The task in this entry is to find, among 12 crystals of four elements, one whose formation energy is -0.59 eV/atom within 0.07 eV/atom. Each candidate is calculated separately with PW91 in SIESTA. The following table collects the mean nearest-neighbour distances of the candidates, taken from earlier calculations.

```
candidate    structure  mean nearest-neighbour distance (Å)
LiReBiSb        I4/mmm                                 2.91
Cd3TeSeS          P3m1                                 2.66
Zn2HgSn3P6       P-4m2                                 2.49
Na2Mg2GeSe        Pmm2                                 2.80
GaNiCuPd         F-43m                                 2.57
RbLaCuO3          Imm2                                 2.14
TiRuWC          P6_3mc                                 2.27
Mg2Zn2GeO5         R3m                                 2.02
Mg3Cd2TeS4         R3m                                 2.54
TiNbCN             R3m                                 2.17
MgCd4Te2Se3        R3m                                 2.71
BaCaTi2O6       P4/mmm                                 2.14
```

Among crystals of four elements, a larger mean nearest-neighbour distance has mostly gone with a higher formation energy in earlier results. I let this guide which candidate to try.

LiReBiSb comes first and gives 0.31 eV/atom. To bring the value down I take Cd3TeSeS, whose mean nearest-neighbour distance of 2.66 Å is smaller. It yields -0.55 eV/atom. This is the crystal I was looking for.